### Finding the pressure that gives Sn2Se6C (C222) a chosen lattice parameter a

For Sn2Se6C (C222), the pressure is sought at which the lattice parameter a comes to 6.064 Å (within 0.040 Å). The runs use PET-OMat-S+D3(BJ) in UPET. Only the settings 0, 1.5, 3 and 4.5 GPa are available for runs.

A first run at 0 GPa yields 6.384 Å.

1.5 GPa is chosen next, because the value is too high and pressure usually shortens the lattice parameters. It gives 6.074 Å.

At 1.5 GPa the value is 6.074 Å, which meets the target of 6.064 Å. The search took two runs.